## Exercise: searching crystals with the wurtzite structure for a wanted minimum direct gap

Which crystal has a minimum direct gap of 3.050 eV, within 0.200 eV? There are 10 crystals with the wurtzite structure to choose from. We calculate the minimum direct gap for one at a time, with HSE06@PBE in GPAW. Structure relaxation was done earlier, with PBEsol. The mean atomic mass of each candidate is already known. It is listed below.

| candidate | mean atomic mass (u) |
|---|---|
| LiI | 67 |
| AlN | 20 |
| AgCl | 72 |
| AlSb | 74 |
| ZnSe | 72 |
| LiCl | 21 |
| CdSe | 96 |
| LiF | 13 |
| ZnO | 41 |
| AlAs | 51 |

To choose, we look at earlier results for crystals with the wurtzite structure. There, a smaller minimum direct gap mostly goes with a higher mean atomic mass.

The search begins with AlAs, which gives 2.499 eV. Too low. We move to a lower mean atomic mass and choose ZnO (41 u). This gives 2.566 eV. The value falls short of the target. Next is LiCl, with a lower mean atomic mass, namely 21 u. The calculation gives 7.296 eV. The results so far and the search rule place the wanted mean atomic mass between 21 u and 41 u. None of the untried candidates has a mean atomic mass in that range. The closest result was that of ZnO, at 2.566 eV. The search ends here after three runs.